Calculations with r2SCAN+rVV10 in the unnamed plane-wave code were run to find the pressure that brought the band gap of Cs2Pb2I3Cl3 (P-4m2) to 1.60 eV within 0.03 eV. Runs were possible only at 0, 1.5, 3 and 6 GPa.

Run one was done at 1.5 GPa and gave 1.77 eV.

This was too high. With only one run, the direction was not yet known, so a second run was made at 3 GPa. It gave 1.61 eV. That value lay within the tolerance, and the search was closed.